### Finding a crystal with a chosen volume per atom among crystals that contain iron

Which of 14 crystals that contain iron has a volume per atom of 10.61 Å³, within 0.30 Å³? To find out, the volume per atom was calculated for one candidate after another with PBEsol in VASP.

The mean atomic mass was already available for all the candidates and is listed below.

```
candidate    structure  mean atomic mass (u)
SrZrFe4Ge4        C2/m                    69
MnFe2Co           P2/m                    56
Fe6SiGeB           P-6                    50
Fe5Si3        P6_3/mcm                    45
BaTiFe2O6           R3                    39
Fe5Co2PdPt2     P4/mmm                    89
FeTe         rock salt                    92
MnIn4FeO8        F-43m                    50
FeNi2Pt           R-3m                    92
Fe3Pd             Cmmm                    68
AlFeNiRh          Pmmm                    61
Sr2Fe4P3Br3       Amm2                    61
HfFeNiSi2         Cccm                    70
LaSc2FeO6           R3                    38
```

For crystals that contain iron, earlier results suggest that a higher mean atomic mass usually goes with a larger volume per atom. This trend helped to decide which candidate to try next. The first candidate is Fe3Pd, and its volume per atom comes out as 12.37 Å³. Since the result is too high, I moved to MnFe2Co, whose mean atomic mass is lower at 56 u, and this gives 10.79 Å³. With 10.79 Å³, MnFe2Co is close enough to 10.61 Å³, and the search finished after two runs.